# In2SiGeO7 (Cm): setting the in-plane stress by biaxial strain in the (100) plane

The task is to find the biaxial strain in the (100) plane at which the in-plane stress of In2SiGeO7 (Cm) reaches −2.759 GPa, within 0.300 GPa. We answer this with PBE calculations in VASP. Calculations are limited to this set: -1.5, -0.75, +0.75 and +1.5 %.

At −0.75 %, our first calculation gives −1.457 GPa. A value that is too high has to be corrected, and because more stretching needs more tensile stress, the correction means going to −1.5 %. That run gives −2.945 GPa. That falls within the tolerance, so the search is finished.